**Searching crystals of four elements for a target Debye temperature**

The aim is to find, among 11 crystals of four elements, one with a Debye temperature of 292 K to within 20 K. I compute the Debye temperature for one candidate at a time using MACE-MPA-0 in MACE 0.3.16. The volume per atom of each candidate is known from earlier calculations and is listed in the table below.

| candidate | volume per atom (Å³) |
|---|---|
| Li4C2SO5 (C2) | 11.35 |
| ScTaGa2Pd2 (Pmc2_1) | 16.67 |
| Zr4HfCN4 (R-3m) | 12.28 |
| Hf6NbVN8 (P2/m) | 11.27 |
| InFeH2O4 (Pm) | 9.57 |
| In2GeSnO7 (Cm) | 14.33 |
| RbPb2AsBr2 (P-6m2) | 35.30 |
| TaAlWC (R3m) | 14.25 |
| ScNiAu2O4 (P-3m1) | 13.20 |
| ZnCdHgTe3 (Cm) | 34.35 |
| Zn12Te10SeS (P1) | 28.40 |

In earlier results for crystals of four elements, candidates with a larger volume per atom mostly showed a lower Debye temperature. I choose the next candidate accordingly.

I begin with ZnCdHgTe3 and find a Debye temperature of 160 K. With the result below the target, I move to Zn12Te10SeS, whose volume per atom of 28.40 Å³ is smaller. The calculation gives 218 K. The value lies below the target, so I select ScTaGa2Pd2, with a smaller volume per atom of 16.67 Å³. I find 280 K. The value agrees with 292 K within the tolerance, so this crystal is the answer to the search.